### Finding the strain along [0001] under uniaxial stress that gives LiAuSn2 (P-3m1) a chosen volume per atom

At what strain along [0001] under uniaxial stress does the volume per atom of LiAuSn2 (P-3m1) come to 22.648 Å³, within 0.010 Å³? I answered this with TPSS calculations in VASP 6.6.1. For this part of the report, the only settings that could be modelled were -1.5, -1, -0.5 and 0 %.

I started at -0.5 %, which gives 22.563 Å³.

It is known that stretching a crystal usually gives it more volume. As the result up to this point was too low, this pointed towards 0 %, which gave 22.644 Å³. This is close enough to 22.648 Å³ to meet the tolerance, and so the search ended.